Search over the biaxial strain in the (001) plane for a target minimum direct gap of CaLi4N2 (I4_1/amd)

For CaLi4N2 (I4_1/amd), the biaxial strain in the (001) plane was varied to bring the minimum direct gap to 1.63 eV, within 0.01 eV. Each run was a PBEsol calculation in VASP 6.6.1. Runs were possible only at the settings -2.4, -1.2, 0, +1.2 and +2.4 %, so the calculations were limited to these values.

I started at +2.4 %, which gave 1.46 eV. With the first result too low at the outermost setting, only one direction was left to search. I then ran 0 %, and it gave 1.57 eV. A linear estimate based on the last two runs gave about -1.3 %. The run at the nearest available setting, -1.2 %, gave 1.63 eV. Since this lay within the tolerance, no further runs were needed, and three runs had been made in total.